Question: which biaxial strain in the (0001) plane gives Nb6Co7 (R-3m) a volume per atom of 13.37 Å³, to within 0.03 Å³? Runs with VASP at the PBEsol level settle it. The possible settings are 0, +1, +2 and +3 %, and no others.

First result: 13.52 Å³, at +2 %. The current value is too high. Stretching a crystal usually gives it more volume, so 0 % is the next choice, and it gives 13.18 Å³.

A linear estimate from the last two runs puts the target at about +1.1 %, so we run the closest setting, +1 %, and get 13.35 Å³. That is within tolerance, so no further run is needed. The search took three runs.

Every run, listed in the order it was made:

| strain (%) | volume per atom (Å³) |
|---|---|
| 2 | 13.52 |
| 0 | 13.18 |
| 1 | 13.35 |